### Finding the biaxial strain in the (110) plane that gives AlGaCo2 (P4/mmm) the wanted volume per atom

Using PBE in GPAW, I vary the biaxial strain in the (110) plane until the volume per atom of AlGaCo2 (P4/mmm) is 11.81 Å³ to within 0.03 Å³. The settings open to me are -1, 0, +1 and +2 %, and nothing else.

Run 1 at 0 %: 11.87 Å³. Result is too high. From physics, stretching a crystal usually gives it more volume. Next I ran −1 %, and it gave 11.71 Å³. I found no setting that works. Between the adjacent settings −1 % and 0 % the result passes through 11.81 Å³, but neither run is within tolerance. The nearer one is 0 % at 11.87 Å³. Drawing a straight line between the two results, I would expect the target at roughly −0.4 %.